**Screening crystals that contain germanium for a target minimum direct gap**

This search covers 9 crystals that contain germanium. The target is a minimum direct gap of 0.588 eV, within 0.020 eV. r2SCAN calculations in VASP are run for one candidate at a time.

Earlier calculations provide one mean nearest-neighbour distance per candidate. The table lists these values.

```
candidate	structure	mean nearest-neighbour distance (Å)
Ge2SnTe2Se	Cm	2.745
Ti3SiGe4	P3m1	2.473
SrGe2PbO6	P4/mmm	2.070
SiGe3	R-3m	2.413
GeBi2Te2Se2	Imm2	2.758
Cd2SiGeAs4	I-4	2.447
Ge6Te2SeS3	C2/m	2.617
HfGe3O8	Cmmm	1.911
Si6Ge5C	Cm	2.186
```

For crystals that contain germanium, earlier results link the mean nearest-neighbour distance and the minimum direct gap. Where the mean nearest-neighbour distance is larger, the minimum direct gap is mostly smaller. This guides the selection.

First, SrGe2PbO6 is calculated. The result is 0.716 eV.

The target is lower than this result. A candidate with a larger mean nearest-neighbour distance is therefore chosen. Si6Ge5C, at 2.186 Å, gives 0.585 eV.

This crystal meets the requirement. The search ends after two runs.